From a set of 10 crystals of space group R3m that contain germanium, a crystal with a minimum direct gap of 1.184 eV (tolerance 0.040 eV) is sought. The calculations are carried out with PBEsol in SIESTA 5.4.2, for one candidate at a time.

Earlier calculations provide the mean nearest-neighbour distance for every candidate, as given in the following table.

```
candidate    mean nearest-neighbour distance (Å)
Si4Ge                                     2.3720
Si6GeSn                                   2.4140
Ge4SnTe2Se3                               2.8112
GaInGeO4                                  2.0412
GeSe                                      2.6858
Ge5Te4Se                                  2.7211
MgGeSeS                                   2.6937
Ge4PbTe2Se3                               2.8402
Si3Ge2                                    2.3947
Si3GeO8                                   1.6236
```

The search is guided by earlier results for crystals of space group R3m that contain germanium: in these, a larger mean nearest-neighbour distance is mostly accompanied by a smaller minimum direct gap.

Si3Ge2 is taken as the starting candidate, and its minimum direct gap is found to be 0.973 eV. This lies below the target. With its smaller mean nearest-neighbour distance of 2.3720 Å, Si4Ge is calculated next and gives 1.175 eV. The result is within the tolerance, and the search ends with this crystal.